## Which of the crystals that contain niobium has the wanted formation energy

I looked for a formation energy of -0.2477 eV/atom, within 0.0200 eV/atom, among 10 crystals that contain niobium. Each candidate was calculated in turn, using AM05 in VASP. The table lists the volume per atom of every candidate. These values come from earlier calculations.

```json
[
  {"candidate": "TiNb2N3", "structure": "P-3m1", "volume per atom (Å³)": 10.1},
  {"candidate": "TaNbRhRu5", "structure": "Pmm2", "volume per atom (Å³)": 14.2},
  {"candidate": "Nb3Sb", "structure": "Pm-3n", "volume per atom (Å³)": 17.9},
  {"candidate": "Nb3Co3Si2Ge", "structure": "P-6", "volume per atom (Å³)": 13.4},
  {"candidate": "NbAlNiRu", "structure": "P4mm", "volume per atom (Å³)": 13.7},
  {"candidate": "NbPdGe", "structure": "P4/nmm", "volume per atom (Å³)": 16.3},
  {"candidate": "NbCo6Si2Ge4", "structure": "P-6m2", "volume per atom (Å³)": 12.1},
  {"candidate": "Nb6GaSn", "structure": "Pm-3", "volume per atom (Å³)": 17.6},
  {"candidate": "TaNbIrRu5", "structure": "Pmm2", "volume per atom (Å³)": 14.3},
  {"candidate": "Ta3NbC4", "structure": "P2/c", "volume per atom (Å³)": 11.0}
]
```

I chose by volume per atom. In earlier results for crystals that contain niobium, crystals with a larger volume per atom mostly have a higher formation energy.

NbAlNiRu came first, with a result of -0.3925 eV/atom. That falls short. A crystal with a larger volume per atom should help, so I ran TaNbIrRu5, whose volume per atom is 14.3 Å³. It gave -0.2485 eV/atom. This one fits, so I stopped here.